At which biaxial strain in the (0001) plane does the in-plane stress of Ba3CaRu2O9 (P-3m1) come to 4.0 GPa, within 0.5 GPa? This is answered with calculations in Quantum ESPRESSO, using PBEsol. Runs can be carried out at -2, -1, +1 and +2 % and at no other settings.

A first calculation at -1 % yields -2.7 GPa. The last value was too low. It is known that more stretching needs more tensile stress. We therefore try +2 %. With this setting the result is 5.0 GPa. The target falls between the runs at -1 % and +2 %. A run at +1 %, which lies in between, gives 2.6 GPa. The search ends without a match. The target 4.0 GPa falls between the results of the neighbouring settings +1 % and +2 %. Neither lies within the tolerance. The best of the two is +2 %, at 5.0 GPa. Interpolating linearly, the target would be reached near +1.6 %.

Here is the complete list of runs described above. They appear in the order in which they were carried out.

```
strain (%)  in-plane stress (GPa)
-1                           -2.7
2                             5.0
1                             2.6
```